The task is to find which of 14 crystals that contain sulfur has a band gap of 1.93 eV, within 0.09 eV. For this, the band gap of one candidate after another is calculated with PBEsol, using the unnamed code. Earlier calculations have provided the formation energy of all candidates. They are collected in the following table.

| candidate | structure | formation energy (eV/atom) |
|---|---|---|
| ZnCu2GeS4 | I-42m | -0.494 |
| Cd4Hg2Se5S | P3m1 | -0.454 |
| CaWS4 | I4_1/a | -0.901 |
| SnPbSeS | C2 | -0.496 |
| Zn3Hg3Se2S4 | P1 | -0.466 |
| MgCdS2 | Cm | -1.033 |
| Al3GaTe2S4 | Cm | -0.791 |
| TiSnS | P3m1 | -0.769 |
| BaMgSO | Cmcm | -2.268 |
| Zn3CdSeS3 | P3m1 | -0.721 |
| Cu2HgGeTeSeS2 | Cm | -0.222 |
| Tl4TeC2S | R3m | 0.853 |
| La2TiFeS6 | Fm-3m | -1.447 |
| Be2AlCuS4 | I-42m | -0.954 |

In earlier results for crystals that contain sulfur, crystals with a higher formation energy mostly showed a smaller band gap. Candidates are therefore picked with this trend in mind. First, Be2AlCuS4 is calculated, and a value of 2.20 eV is found. This result is too high, so a crystal with a higher formation energy is chosen next: Al3GaTe2S4, whose formation energy is -0.791 eV/atom. It gives 1.89 eV. Since the result is close enough to the target, 1.93 eV, this crystal is taken as the answer.